## Volume per atom of SrS (rock salt) as a function of share of Sr replaced by Ba

Aim: to find the share of Sr replaced by Ba at which the volume per atom of SrS (rock salt) reaches 29.0 Å³, within 0.3 Å³. Method: PET-MAD-S 1.6 calculations in UPET. Calculations can be carried out at the following settings only: 0, 25, 75 and 100 %.

Run 1, at 0 %, gives 27.7 Å³. Since the result at the extreme setting was already too low, the search continues on the one remaining side with 75 %, which gives 31.8 Å³. On a linear estimate the target lies at about 24 %. Of the settings available, 25 % is nearest. It gives 29.1 Å³. With this result inside the tolerance, the search is concluded.